Screening crystals of four elements by effective electron mass

Question: which of the 14 crystals of four elements reaches an effective electron mass of 0.90 mₑ, within 0.05 mₑ? It is answered by calculating one candidate at a time with PBEsol in VASP. Earlier calculations give the following values of minimum direct gap for the candidates.

| candidate | structure | minimum direct gap (eV) |
|---|---|---|
| Sr2NbAlO6 | I4/m | 3.0 |
| ScPb2SbO6 | P4/mmm | 2.2 |
| TaNbZnO6 | P4_2nm | 2.5 |
| ZnCdRh4O8 | F-43m | 0.7 |
| TiSiGeN4 | Pm | 2.3 |
| Ca2Mg2OF6 | Pmmn | 4.6 |
| GaCd2AgTe4 | I-42m | 0.4 |
| Cd2AgBiO4 | Pmc2_1 | 1.0 |
| YAlInN3 | Imm2 | 1.4 |
| Li2CdSnS4 | I-42m | 1.9 |
| BaZnTeSe | R3m | 1.0 |
| KNa2BiF6 | Fm-3m | 3.8 |
| HfGe2SnO8 | Cmmm | 1.8 |
| Al2AgAsSe2 | I-4m2 | 0.8 |

Guide for the choice: in earlier results for crystals of four elements, the effective electron mass is mostly larger where the minimum direct gap is larger.

1. First comes Al2AgAsSe2. Its effective electron mass is 0.13 mₑ.
2. Too low. Next is Sr2NbAlO6, chosen for its larger minimum direct gap of 3.0 eV, and it gives 0.86 mₑ.

The search therefore ends here, after two runs, with the crystal that reaches 0.90 mₑ.